Among 13 crystals of space group C222, we want one whose effective electron mass is 0.42 mₑ, within 0.03 mₑ. The effective electron mass comes from r2SCAN calculations in VASP 6.6.1, one crystal at a time. Earlier calculations give the minimum direct gap of each candidate. The table lists them.

| candidate | minimum direct gap (eV) |
|---|---|
| HfTi3O8 | 2.7 |
| In6AsP5 | 0.9 |
| Y2Sc5InN8 | 0.9 |
| ZnBeCd3Te4Se | 1.4 |
| Zr2HfSnO8 | 4.7 |
| Y2Sc5AlN8 | 0.6 |
| HfSi2O6 | 5.8 |
| ZnCd3PbTe4Se | 1.1 |
| ZrHf2TiO8 | 3.5 |
| Mg2ZnCd3Te6 | 1.8 |
| Hf3SnO8 | 4.9 |
| Y2Sc5GaN8 | 0.7 |
| Ge2SnO6 | 3.2 |

For crystals of space group C222, earlier results show that a larger minimum direct gap mostly goes with a larger effective electron mass. We use this to pick the next candidate.

First we calculate Y2Sc5InN8. Its effective electron mass is 0.30 mₑ.

This falls short. We try ZnBeCd3Te4Se, with a larger minimum direct gap of 1.4 eV. It gives 0.13 mₑ.

The rule of thumb fails for ZnBeCd3Te4Se. Its result moved away from the target. So the minimum direct gap alone does not decide it. We go on. Since the value lies below the target, the search picks Ge2SnO6, whose minimum direct gap of 3.2 eV is larger. It gives 0.40 mₑ.

This is the crystal we were looking for.